Finding the biaxial strain in the (0001) plane at which TiMn2 (P6_3/mmc) reaches a given density

For TiMn2 (P6_3/mmc), the density depends on the biaxial strain in the (0001) plane. The aim is a density of 6.805 g/cm³, within 0.020 g/cm³. We calculate it with MACE-MPA-0 in MACE. The choice of setting is limited. A run can be made at -2.4, -1.2, 0, +1.2 and +2.4 % only.

We begin at 0 %. The result is 6.888 g/cm³. The current value is too high. We recall that stretching a crystal usually lowers its density. This points to +1.2 % as the next setting, and the calculation gives 6.803 g/cm³.

That value falls within the tolerance, and the search stops here. By interpolation, the setting for exactly 6.805 g/cm³ is about +1.17 %.